The goal is a maximum zone-centre phonon frequency without LO shift of 121.62 cm⁻¹, within 20.00 cm⁻¹, among 12 crystals of space group P4mm. Each candidate is calculated in turn, using PET-OMAD-S in UPET. Each candidate's mean atomic mass is known beforehand and given below.

```
candidate   mean atomic mass (u)
Ca2LaPC                    52.41
Cu3Sn2Bi3                 131.87
Hf2CdAg                   144.31
TaMo2SbN2                  87.10
CaSc2Ge2                   55.05
Al3NiIrRu                  72.15
Sc2GaIn3N6                 49.01
Y3GaIn2N6                  54.18
YMg2AsC                    44.89
SrHg2AsP                  118.94
Cu2PbAsP                   88.04
CrSO6                      22.51
```

Earlier results for crystals of space group P4mm show that those with a higher mean atomic mass mostly have a lower maximum zone-centre phonon frequency without LO shift. This guides the choice of candidates.

Starting from CaSc2Ge2, the calculated maximum zone-centre phonon frequency without LO shift is 312.78 cm⁻¹.

With the result too high, we turn to Al3NiIrRu, which has a higher mean atomic mass (72.15 u). Result: 398.01 cm⁻¹.

With Al3NiIrRu, the value moved away from the target despite the rule of thumb. Since mean atomic mass does not settle it alone, the search continues. With the result too high, we turn to SrHg2AsP, which has a higher mean atomic mass (118.94 u). Result: 267.08 cm⁻¹.

Above target, so we choose a higher mean atomic mass. Cu3Sn2Bi3 (131.87 u) gives 131.66 cm⁻¹.

The search is therefore over: this crystal meets 121.62 cm⁻¹.